This entry searches 9 films with (10-10) faces that contain tungsten for one with a surface energy of 3.3 J/m², within 0.1 J/m². Candidates are calculated one by one with PET-OMat-S in UPET 0.3.1.

Known mean nearest-neighbour distance, taken from earlier calculations, per candidate:

| candidate | crystal structure | film | mean nearest-neighbour distance (Å) |
|---|---|---|---|
| TaW6(10-10) | R-3 | 3.4 Å | 2.5550 |
| Al5W(10-10) | P6_322 | 4.2 Å | 2.6338 |
| TiWN2(10-10) | P-3m1 | 7.3 Å | 2.0958 |
| Cu5W(10-10) | P6_322 | 7.8 Å | 2.4942 |
| TaW2N3(10-10) | P-62m | 17.3 Å | 2.1706 |
| NbW2(10-10) | P-3m1 | 11.7 Å | 2.6656 |
| WMoC2(10-10) | P-3m1 | 7.6 Å | 2.1337 |
| TiWGe(10-10) | P-62m | 12.1 Å | 2.5776 |
| WN(10-10) | wurtzite | 7.5 Å | 1.9890 |

Trend for films with (10-10) faces that contain tungsten: larger mean nearest-neighbour distance, mostly higher surface energy. Used to guide the search.

Run 1 is WN(10-10). Its surface energy comes out as 1.2 J/m². The result is below the target. NbW2(10-10) has a larger mean nearest-neighbour distance (2.6656 Å) and is tried next. It gives 3.3 J/m². This crystal meets the target. Done.